At which biaxial strain in the (0001) plane does the minimum direct gap of LuYAl2O6 (P-3m1) come to 4.326 eV, within 0.010 eV? This is found out here by a series of calculations with optB88-vdW, carried out in SIESTA. Before these calculations, the crystal structures had been relaxed with PBEsol. It should be kept in mind that runs are possible at -3.6, -2.4, -1.2 and 0 % and at no other settings.

The first run is made at 0 %, and a value of 4.105 eV is obtained. The first run was made at an end of the range, and the value obtained was too low. Only the settings on one side therefore remain, so -2.4 % is tried next. It gives 4.258 eV. By a linear estimate through the last two points, about -3.5 % would be needed. The run is therefore made at -3.6 %, the nearest available setting, and gives 4.331 eV. This is within the tolerance, so the search is complete.